At which pressure does the volume per atom of VMnSbAs (P3m1) come to 17.6 Å³, within 0.1 Å³? This is answered with calculations in UPET, using PET-OMat-S. Runs can be carried out at 0, 2, 4 and 6 GPa and at no other settings.

The first setting tried is 0 GPa. The calculation gives 18.1 Å³. At this point the value is too high. The relevant fact is that pressure lowers the volume per atom. This points to 4 GPa as the next setting. The run gives 17.3 Å³.

By a linear estimate, the target lies at about 2.5 GPa. We take the nearest available setting, 2 GPa. The result is 17.7 Å³. The result lies within the tolerance. The search took three runs in total.